Finding the biaxial strain in the (001) plane that gives ZnTe (zinc blende) a chosen minimum direct gap

Calculations with PBE, run in VASP, can tell us at which biaxial strain in the (001) plane the minimum direct gap of ZnTe (zinc blende) comes to 0.99 eV, within a tolerance of 0.03 eV. The calculations can only be carried out at a fixed set of settings, namely -1.5, 0, +1.5 and +3 %.

The search opens at +1.5 %, with a result of 0.94 eV.

The value is below the target, but from one run we cannot yet tell which way the setting should change. A second run at -1.5 % gives 1.09 eV.

Following a straight line through the latest two runs leads to roughly +0.5 %. At 0 %, the closest setting, the value is 1.07 eV.

Here the search comes up empty. The results for 0 % and +1.5 % lie on either side of 0.99 eV, and there is no setting between them to try. Neither is within the tolerance, though +1.5 % is the closer one, with 0.94 eV. Joining the two results with a straight line gives an estimate of about +0.9 %.